The search asks which of 10 arsenic-doped crystals has a substitution energy of 1.0 eV, within 0.1 eV. The substitution energy is calculated with r2SCAN+D3(BJ)-ATM in the unnamed plane-wave code, one candidate at a time. The following table lists the candidates together with their change in volume per atom, which earlier calculations had already provided.

```
candidate,crystal structure,defect,change in volume (%)
Zn2PN3,Cmc2_1,"As-doped, cell of 36 atoms",1.6
ZnS,P6_3mc,"As-doped, cell of 48 atoms",1.3
TaSiC2,P3m1,"As-doped, cell of 48 atoms",2.6
Mg3Nb6O11,P-3m1,"As-doped, cell of 40 atoms",3.4
ZrHf2S6,P-3m1,"As-doped, cell of 36 atoms",-0.3
Sb2TeSe2,R3m,"As-doped, cell of 35 atoms",-0.8
MoSeS,R3m,"As-doped, −3% biaxial strain in the (0001) plane, cell of 36 atoms",-0.7
PdPtSi2,P2_1/m,"As-doped, −3% biaxial strain in the (010) plane, cell of 32 atoms",0.8
Cd3SeS2,Cm,"As-doped, cell of 36 atoms",-0.2
RuO2,P4_2/mnm,"As-doped, cell of 24 atoms",-1.1
```

Earlier results for arsenic-doped crystals show that those with a larger change in volume per atom mostly have a higher substitution energy, and this guided the choice of candidates. The first candidate is As-doped RuO2, which gives 0.0 eV. Since the value lies below the target, the search moves to a larger change in volume per atom and takes As-doped ZrHf2S6 (-0.3 %), which yields 3.0 eV. A straight line through the last two results puts the target at a change in volume per atom of about -0.8 %. Of the candidates left, As-doped Sb2TeSe2 comes closest, with -0.8 %, and gives 1.1 eV. This crystal is the one that was looked for, and the search stopped here.